Dependence of the in-plane stress of AgI (zinc blende) on biaxial strain in the (001) plane

This section locates, by PBE calculations in VASP 6.6.1, the biaxial strain in the (001) plane for which the in-plane stress of AgI (zinc blende) equals -0.52 GPa within 0.05 GPa. Calculations are available only at -3, -1.5, +1.5 and +3 %.

A first run at -1.5 % returns -0.27 GPa. It is known that more stretching needs more tensile stress. As the result was too high, the search moved to -3 % and obtained -0.55 GPa. This value falls within the tolerance, and no further runs are needed. Exactly -0.52 GPa would follow at about -2.84 %, by interpolation between the runs.